Screening crystals of space group Cmm2 that contain phosphorus for a specified lattice parameter a

One candidate at a time, the lattice parameter a of 9 crystals of space group Cmm2 that contain phosphorus is calculated with r2SCAN in VASP 6.6.1 until one comes to 8.1954 Å, within 0.0300 Å. Known values of mean atomic mass for the candidates:

```
candidate     mean atomic mass (u)
AlGaIn2As2P2                  67.3
Nb2Cd3Sb2P2                   92.1
AlIn3P2N2                     57.7
Sc3Al3Ga2P8                   37.7
Mg3Sb2As2P2                   58.7
AlIn3As2P2                    72.9
Ga2In2SbP3                    73.0
Al2Ga2Sb3P                    73.7
AlIn3Sb2P2                    84.6
```

For crystals of space group Cmm2 that contain phosphorus, previous results link a higher mean atomic mass to a larger lattice parameter a in most cases, which informs the next choice. For AlGaIn2As2P2, the first candidate, the lattice parameter a comes out as 8.1315 Å. The result falls short of the target. Next is a crystal with a higher mean atomic mass, Ga2In2SbP3 (73.0 u), which gives 8.2089 Å. This crystal meets the criterion, so no further candidates are checked.